### Finding the share of Sb replaced by As that gives AlB4Sb5 (Imm2) a chosen lattice parameter a

This section looks for the share of Sb replaced by As at which AlB4Sb5 (Imm2) has a lattice parameter a of 3.5347 Å. A deviation of 0.0200 Å is allowed. The calculations use PET-OMAD-S in UPET 0.3.1. We were limited to runs at 0, 40, 60, 80 and 100 %.

A first run is made at 40 %. It gives 3.6041 Å. This is too high. One result is not enough to tell which way to change the setting. I therefore tried 60 %, which gives 3.6008 Å. The last step was in the right direction. More of the same change is needed. The run at 80 % gives 3.5307 Å. This value is close enough to 3.5347 Å. No further runs are needed.